Target: an in-plane stress of 3.255 GPa ± 0.600 GPa for LuTaO4 (P2/c). Runs with PET-OMAD-S in UPET vary the biaxial strain in the (001) plane until the target is met. Runs are possible only at -3, -1.5, +1.5 and +3 %.

A run at -3 % opens the search with -6.433 GPa. The value so far is too low. Since more stretching needs more tensile stress, the next run uses -1.5 %. It gives -2.832 GPa. A straight line through the last two results puts the target at roughly +1.0 %. At +1.5 %, the nearest setting available, the value is 2.934 GPa. The result is close enough to the target of 3.255 GPa. The search stops here.